To find out at which pressure the volume per atom of MgGeN2 (R3m) equals 11.81 Å³ to within 0.08 Å³, a series of PBEsol calculations was run in GPAW. Only the settings 0, 5, 10 and 15 GPa were available for the runs.

The first run, at 0 GPa, gives 12.03 Å³. Physics gives a clear hint here: pressure lowers the volume per atom. With the value too high, the next setting to try was 5 GPa, and it produced 11.64 Å³. Neither 0 GPa nor 5 GPa meets the tolerance, although the target of 11.81 Å³ lies between their results and the two settings are neighbours. The closest result is 11.64 Å³, from 5 GPa. Drawing a straight line between both results gives about 2.8 GPa for the target.